We determine the strain along [100] under uniaxial stress at which the mean nearest-neighbour distance of TiWSi4 (Amm2) reaches 2.5361 Å to within 0.0020 Å, using PBEsol calculations in VASP. The settings considered here are limited to -2, -1, 0, +1 and +2 %.

An initial run at 0 % yields 2.5538 Å. The present value is too high. Because stretching a crystal usually moves its atoms apart, the appropriate next setting is -1 %, and this yields 2.5454 Å.

From a linear estimate through the last two points, the target should lie at roughly -2.1 %. At -2 %, the closest available setting, we obtain 2.5372 Å. The result agrees with 2.5361 Å to within the tolerance, so the search ends here, after three runs in total.

The runs described above are listed below in the order in which they were carried out.

```json
[
  {"strain (%)": 0, "mean nearest-neighbour distance (Å)": 2.5538},
  {"strain (%)": -1, "mean nearest-neighbour distance (Å)": 2.5454},
  {"strain (%)": -2, "mean nearest-neighbour distance (Å)": 2.5372}
]
```